Matching a set value of mean nearest-neighbour distance in a screen of crystals of space group P-6m2 that contain sulfur

Among 11 crystals of space group P-6m2 that contain sulfur, one with a mean nearest-neighbour distance of 3.031 Å, within 0.020 Å, was sought. The mean nearest-neighbour distance was calculated for one candidate at a time with MACE at the MACE-MPA-0 level. Known values of the mean atomic mass for the candidates are listed as follows.

\begin{tabular}{lr}
\hline
candidate & mean atomic mass (u) \\
\hline
CaLa3As3S & 89.20 \\
CoCuS2 & 46.65 \\
Pb6TeSe4S & 143.23 \\
Cu4TeSeS2 & 65.61 \\
SrLa3As3S & 95.15 \\
CoNiSeS & 57.16 \\
BaSrNi2S6 & 53.47 \\
Ti4TeS3 & 51.91 \\
Co2SeS & 57.22 \\
BaLa3As3S & 101.36 \\
MgCuS2 & 37.99 \\
\hline
\end{tabular}

For crystals of space group P-6m2 that contain sulfur, it was found earlier that the mean nearest-neighbour distance is mostly larger where the mean atomic mass is higher. This trend is used in selecting candidates.

1. CaLa3As3S was calculated first, yielding a mean nearest-neighbour distance of 2.896 Å.
2. Since the last result was too low, a candidate with a higher mean atomic mass was taken. For BaLa3As3S (101.36 u), 2.958 Å was obtained.
3. The value falls short of the target. Accordingly, Pb6TeSe4S, whose mean atomic mass is higher at 143.23 u, was calculated next and yielded 3.034 Å.

This crystal meets the tolerance and is recorded as the result of the search, which required three runs.